Using VASP at the PBE level, we searched for the biaxial strain in the (10-10) plane giving ScFeGe (P-62m) a volume per atom of 15.991 Å³, within 0.020 Å³. Calculations can only be run at the following settings: -1, -0.5, 0, +0.5 and +1 %.

The first run, at 0 %, gives 16.040 Å³. At this stage the value is too high. Given that stretching a crystal usually gives it more volume, the next setting is −0.5 %, at 15.982 Å³.

That is within the tolerance of the target, so the search stops here. Between the runs, an exact 15.991 Å³ corresponds to roughly −0.422 %.